# Finding the right volume per atom among crystals of space group Amm2 that contain antimony

This search goes through 13 crystals of space group Amm2 that contain antimony looking for a volume per atom of 21.140 Å³ (tolerance 0.800 Å³). Each candidate is calculated on its own, using PET-OMat-S in UPET.

For guidance, the mean atomic mass of each candidate, already known:

| candidate | mean atomic mass (u) |
|---|---|
| Mg6AgSb | 47 |
| Y3Sc3FeSb2 | 78 |
| Ga3InSbAs3 | 84 |
| Ba2AlSb | 106 |
| Al3GaSb4 | 80 |
| B4Sb3P | 55 |
| Ga3InSb2As2 | 90 |
| Al8Sb6AsP | 66 |
| CdSnSb2 | 119 |
| VPb2SbO6 | 68 |
| Sr2VSbO6 | 44 |
| AlGa2InSb4 | 96 |
| Ba3Mg2Hf3Sb10 | 123 |

For crystals of space group Amm2 that contain antimony, past results show mean atomic mass and volume per atom mostly rising together: a higher mean atomic mass, a larger volume per atom. That steers the search.

1. The first run is Al3GaSb4, giving 30.185 Å³.
2. The last result is above the target, so the search moves to a lower mean atomic mass. Mg6AgSb, with 47 u, gives 22.259 Å³.
3. Too high, so we chose Sr2VSbO6, with a lower mean atomic mass of 44 u. It gives 16.184 Å³.

Wrapping up the search here. None of the candidates we haven't tried has a mean atomic mass between 44 u and 47 u, which is where the results so far and the guiding rule say the wanted crystal should be. Mg6AgSb came closest with 22.259 Å³.